For Zr3NbC4 (R-3m), the biaxial strain in the (0001) plane is sought at which the strain normal to the plane amounts to 0.535 %, with a tolerance of 0.100 %. Calculations with r2SCAN in VASP 6.6.1 serve to find it. The settings open to calculation are restricted to -2, -1, +1 and +2 %.

At +2 %, the first run yields -1.073 %. The value obtained so far is too low. Since a crystal that is stretched in a plane usually gets thinner across it, the next run is made at +1 %, which gives -0.534 %.

A linear estimate from the last two runs places the target at about -1.0 %. The run is therefore made at -1 %, the nearest available setting, and yields 0.557 %. This value lies within the tolerance of the target, so the search is concluded after three runs.